The task is to find the strain along [010] under uniaxial stress at which CoNi3Si2Ge2 (Pm) has a uniaxial stress of -0.814 GPa, to within 0.100 GPa. I use PET-OMat-S in UPET for the runs. In this workflow I am limited to the settings -3, -1.5, +1.5 and +3 %.

The first run, at -3 %, gives -1.655 GPa. At this point the result was too low. It is known that more stretching needs more tensile stress, so the next run used +1.5 % and gave 0.651 GPa. From the last two runs, a linear estimate gives roughly -1.4 %. I use -1.5 %, as close as the settings allow, and get -0.828 GPa. The search is complete after three runs, as the result falls within the tolerance.